One candidate at a time, the effective electron mass of 11 crystals of four elements is calculated with RPBE in SIESTA 5.4.2 until one comes to 4.96 mₑ within 0.06 mₑ. The table sets out the minimum direct gap of every candidate, as known from earlier calculations.

```
candidate   structure  minimum direct gap (eV)
Si2GeSnO8        Pmmm                      1.2
LaSc2BiO6         R32                      1.8
Al3SbAsP         P3m1                      0.6
Cs2LaTlCl6      Fm-3m                      4.0
Zn3Be3Se5S       P3m1                      2.1
Mg5TeSe2S2        R3m                      1.5
GaCuSeS            Cc                      0.4
LaGa2BiO6         R32                      2.3
Cd3SnSe2S2       P3m1                      1.0
LiPtClO6         P312                      0.8
Na2TaNbO6          R3                      2.5
```

In crystals of four elements, as earlier results show, a larger effective electron mass mostly accompanies a larger minimum direct gap. The search uses this as a guide.

1. A first calculation, for GaCuSeS, gives 0.08 mₑ.
2. That is too low. The next candidate has a larger minimum direct gap: Na2TaNbO6 (2.5 eV), which gives 0.73 mₑ.
3. The last result is too low, so a crystal with a larger minimum direct gap comes next: Cs2LaTlCl6, at 4.0 eV. It gives 4.96 mₑ.

The search ends with this crystal, which meets the target after three runs.